We look for a volume per atom of 10.218 Å³, within 0.100 Å³, among 13 crystals of space group R-3 that contain oxygen. Each candidate is calculated in turn with SevenNet-0 in SevenNet. Each candidate's mean atomic mass is known beforehand:

| candidate | mean atomic mass (u) |
|---|---|
| HfCdB2O6 | 40.85 |
| Sr2ScBiO6 | 52.52 |
| CuSnO3 | 46.05 |
| Na2TaNbO6 | 41.58 |
| SiSnPb2O6 | 65.72 |
| MgHfO3 | 50.16 |
| TaSn2BiO6 | 72.33 |
| BaTiB2O6 | 30.28 |
| LaYAl2O6 | 37.78 |
| LaAlO3 | 42.78 |
| ScAlO3 | 23.99 |
| TaAg2SbO6 | 61.44 |
| Li2TaSbO6 | 41.26 |

For crystals of space group R-3 that contain oxygen, earlier results suggest that mean atomic mass and volume per atom rise together: a higher mean atomic mass usually means a larger volume per atom. This is how the candidates are chosen.

The first candidate is TaSn2BiO6, with a volume per atom of 15.304 Å³.

Above the target. Next is ScAlO3, with a mean atomic mass of 23.99 u, which is lower. The calculation gives 10.258 Å³.

Since this lies within the tolerance, the search ends with this crystal.